Calculations with r2SCAN in the unnamed code are used to search 9 single layers for an ionisation energy of 6.460 eV, within 0.040 eV. One candidate is calculated at a time. Earlier calculations provide the band gap for each candidate. These values are given in the following table.

| candidate | band gap (eV) |
|---|---|
| SiSe2 | 3.096 |
| Ge2BrN | 1.112 |
| ZrSe3 | 0.962 |
| Zr2SeS3 | 1.226 |
| Sn2BrN | 0.727 |
| Y2MgH8 | 3.196 |
| Ga3AlN4 | 2.996 |
| GaS | 2.797 |
| Pb2BrN | 1.275 |

Within single layers, earlier results show a higher ionisation energy for most of those with a larger band gap. This serves as a guide in choosing among the candidates.

The initial candidate is Y2MgH8, which gives 7.076 eV. To lower the result, the next crystal has a smaller band gap: GaS, at 2.797 eV. Its calculation gives 6.461 eV. The search is therefore complete, with this crystal as the result after two runs.